# InGe2SbTe5 (P3m1) and its in-plane stress: a scan of biaxial strain in the (0001) plane

The in-plane stress of InGe2SbTe5 (P3m1) is calculated at several values of biaxial strain in the (0001) plane with r2SCAN+rVV10 in the unnamed plane-wave code, until it reaches 0.7 GPa to within 0.2 GPa. The settings open to calculation are limited to -2.4, -1.2, +1.2 and +2.4 %.

A first run at −2.4 % yields −1.8 GPa. At this stage the result is too low. It is known that more stretching needs more tensile stress, so the search moved to +1.2 %, which gave 0.8 GPa. That is close enough to the target of 0.7 GPa, and the search stops after two runs. An interpolation between the runs puts the point of exactly 0.7 GPa at roughly +1.06 %.